Calculations in VASP with TPSS give the effective electron mass of one candidate at a time. The search covers 13 crystals that contain arsenic. The target is 0.316 mₑ, within 0.030 mₑ. Structure relaxation was done separately, with PBE. From earlier calculations, we already have the band gap for each candidate:

```
candidate	structure	band gap (eV)
Al4As3P	P3m1	1.798
PbSbAsO6	P312	2.039
K4Na4Si3GeAs8	C2	0.908
Al2AsP	R3m	1.478
AlGa2InAs4	Cm	0.385
B5Sb3As2	R3m	0.617
Al5Sb3As2	R3m	0.702
Li2TaAsO6	R3	2.825
AlGaInAs3	Imm2	0.437
Al2InAs2P	Imm2	1.530
Al2Ga3As4P	R3m	1.019
AlIn3As2P2	R3m	0.472
AlGa3As2P2	R3m	1.113
```

For crystals that contain arsenic, earlier results help. When the band gap is larger, the effective electron mass is mostly larger as well. The choice follows this trend.

First up: K4Na4Si3GeAs8, with an effective electron mass of 0.956 mₑ.

The value is above the target. Next is AlGa2InAs4, with a smaller band gap of 0.385 eV. It gives 0.031 mₑ.

A straight line through the last two results puts the target at a band gap of about 0.546 eV. Of those left, B5Sb3As2 comes nearest, at 0.617 eV. It gives 0.308 mₑ.

This is within the tolerance. It is the crystal we were looking for.